This brief records a search among 10 crystals that contain ruthenium for an elastic constant C12 of 151 GPa (tolerance 3 GPa). Each candidate is calculated in turn with the unnamed code at the PBEsol level.

The formation energy of each candidate is known from earlier calculations and is listed below.

| candidate | formation energy (eV/atom) |
|---|---|
| ScRu (CsCl type) | -0.4964 |
| AlCuRu2 (I-4m2) | -0.0819 |
| Cu2AgRu (P3m1) | 0.2894 |
| ThRu2Sn2 (I4/mmm) | -0.2991 |
| HfPdRuSi2 (I-4m2) | -0.7551 |
| AlRhRuMo (P4mm) | -0.4688 |
| Al3NiRu (I4mm) | -0.6090 |
| Ta2Al5Ru (P4/mmm) | -0.2112 |
| Ru4SiGe3 (R3) | -0.4055 |
| VRuGe (P-6m2) | -0.2666 |

The selection is guided by a trend seen in earlier results for crystals that contain ruthenium: those with a higher formation energy tend to have a higher elastic constant C12.

The first candidate is Ru4SiGe3, with an elastic constant C12 of 142 GPa. The value lies below the target. Moving to a higher formation energy, the next choice is ThRu2Sn2 (formation energy: -0.2991 eV/atom), with the result 153 GPa. This is the crystal that was sought, and the search ends here.